Search for the pressure that gives Si3GeC2 (Cm) the wanted density

Using GPAW with PBEsol, a series of runs for Si3GeC2 (Cm) was made to locate the pressure that gives a density of 3.979 g/cm³ to within 0.020 g/cm³. Runs are restricted to 0, 3, 6 and 9 GPa.

A value of 3.603 g/cm³ is obtained in the first run, at 0 GPa. The value obtained so far is too low. Since pressure raises the density, the next run uses 3 GPa, which gives 3.902 g/cm³. The last step went in the right direction but not far enough, so the next run is at 9 GPa, which gives 4.053 g/cm³. From a straight line through the two most recent results, the target should be met at roughly 6.1 GPa. At 6 GPa, the nearest available setting, the result is 3.979 g/cm³. Since this is within the tolerance, no further runs are needed, and the search is complete after four runs.